The density of crystals of space group P6_3/mmc: a screening study

The task is to find, among 8 crystals of space group P6_3/mmc, one with a density of 6.576 g/cm³, within 0.200 g/cm³. Candidates are calculated one after another with r2SCAN in VASP. We already have the mean atomic mass for each crystal, as follows.

| candidate | mean atomic mass (u) |
|---|---|
| CoPdSi | 64.48 |
| LiAuSn | 107.54 |
| LiTaO2 | 54.97 |
| Au | 196.97 |
| NbPbS2 | 91.06 |
| Sc2Ga | 53.21 |
| Ti3Sb | 66.34 |
| Li3As | 23.94 |

For crystals of space group P6_3/mmc, earlier results suggest that the density is mostly higher where the mean atomic mass is higher. We use this as a guide.

1. LiTaO2 is the first candidate. Its result is 9.612 g/cm³.
2. The value is too high. Li3As, whose mean atomic mass is lower at 23.94 u, comes next and gives 2.508 g/cm³.
3. We next take Sc2Ga, whose mean atomic mass of 53.21 u is closest to the linear estimate of 41.71 u from the last two results. It gives 4.335 g/cm³.

After three runs, we stop the search without having found the crystal we were looking for. The rule we followed, together with the values obtained so far, places the wanted mean atomic mass between 53.21 u and 54.97 u. No candidate left on the list lies in that interval. The nearest value we obtained was 4.335 g/cm³, for Sc2Ga.